Locating a desired value of electronic permittivity among crystals that contain magnesium

The question is which of 10 crystals that contain magnesium has an electronic permittivity of 4.951, within 0.090. The electronic permittivity is calculated with PBE in VASP, one candidate at a time. Earlier calculations give the minimum direct gap for each candidate, as shown below.

| candidate | minimum direct gap (eV) |
|---|---|
| MgTiO3 (R3c) | 3.57 |
| Mg4PCl5 (P-62m) | 2.69 |
| BaNa2MgPNO8 (P3) | 4.54 |
| MgZnGa4O8 (F-43m) | 2.75 |
| MgAl2S4 (spinel) | 2.57 |
| Mg4SiGeO8 (P3m1) | 3.81 |
| Mg4Al6SO12 (I-43m) | 4.08 |
| MgAlInO4 (R3m) | 2.68 |
| RbMgF3 (cubic perovskite) | 7.13 |
| Mg3Zn2CdS6 (P3m1) | 1.91 |

The choice was guided by earlier results for crystals that contain magnesium, in which a larger minimum direct gap usually accompanied a lower electronic permittivity.

For BaNa2MgPNO8, the first crystal calculated, the electronic permittivity is 2.865. Since the value falls short of the target, the next candidate is Mg3Zn2CdS6, whose minimum direct gap is smaller at 1.91 eV. Its result is 4.943. Mg3Zn2CdS6 meets the target with 4.943, after two runs.